## Biaxial strain in the (0001) plane required for a given minimum direct gap in BaTiO3 (R3m)

Task: find the biaxial strain in the (0001) plane at which BaTiO3 (R3m) has a minimum direct gap of 3.115 eV (tolerance 0.010 eV). Calculations are run with PBE in VASP 6.6.1. No settings other than -1.6, -0.8, 0, +0.8 and +1.6 % can be run.

The first run is made at +1.6 %. Result: 3.165 eV.

Since the first run, at the outermost setting, came out too high, the search is confined to the settings on one side of it. The next run, at +0.8 %, gave 3.109 eV. This meets the target of 3.115 eV within the tolerance. No further runs were made.